For In (I4/mmm), we search for the pressure that gives a density of 7.63 g/cm³ within 0.03 g/cm³. The runs use PBEsol in VASP. Calculations are available only at 0, 1, 2 and 4 GPa.

We start at 0 GPa. This gives 7.46 g/cm³.

The value so far is too low. Since pressure raises the density, the next run uses 1 GPa. It gives 7.61 g/cm³.

It matches the target of 7.63 g/cm³ within the tolerance. No further runs are needed.